The task is to find which of 10 crystals of space group Immm that contain chlorine has a minimum direct gap of 4.532 eV, within 0.200 eV. The minimum direct gap is calculated for one candidate at a time with PBEsol in GPAW. The following table lists the volume per atom for each candidate, taken from earlier calculations.

| candidate | volume per atom (Å³) |
|---|---|
| RbK2Cl3 | 31.7 |
| Na5Br2Cl3 | 23.5 |
| Ag5Br2Cl3 | 21.3 |
| K5Br2Cl3 | 32.0 |
| Rb5Br2Cl3 | 36.9 |
| GaSnCl5 | 27.5 |
| Cu5Br2Cl3 | 16.9 |
| KNa2Cl3 | 24.7 |
| K3Na2Cl5 | 26.8 |
| MgZn3Cl8 | 20.8 |

The choice of candidate follows a trend from earlier results for crystals of space group Immm that contain chlorine: where the volume per atom is larger, the minimum direct gap is mostly larger as well.

The first candidate is Ag5Br2Cl3, with a minimum direct gap of 0.712 eV. The result lies below the target. Next is K5Br2Cl3, whose volume per atom of 32.0 Å³ is larger, and the calculation gives 4.582 eV. That is within the tolerance, which ends the search with this crystal.